## Finding the biaxial strain in the (100) plane at which Si3SnO8 (C2/m) reaches a given volume per atom

Calculations with WC in SIESTA 5.4.2 are used to find the biaxial strain in the (100) plane that brings the volume per atom of Si3SnO8 (C2/m) to 8.998 Å³, within 0.006 Å³. Calculations are available only at the following settings: -0.5, 0, +0.5 and +1 %.

A first run is made at 0 %. It gives 8.954 Å³. The value so far is too low. Since stretching a crystal usually gives it more volume, the next run uses +1 %, which gives 9.039 Å³. By a linear estimate, the target lies at about +0.52 %. The next run uses the nearest available setting, +0.5 %, and gives 8.995 Å³. This is within the tolerance, which ends the search after three runs.

All runs, in the order performed, are collected in the table below.

\begin{tabular}{lr}
\hline
strain (\%) & volume per atom (Å³) \\
\hline
0 & 8.954 \\
1 & 9.039 \\
0.5 & 8.995 \\
\hline
\end{tabular}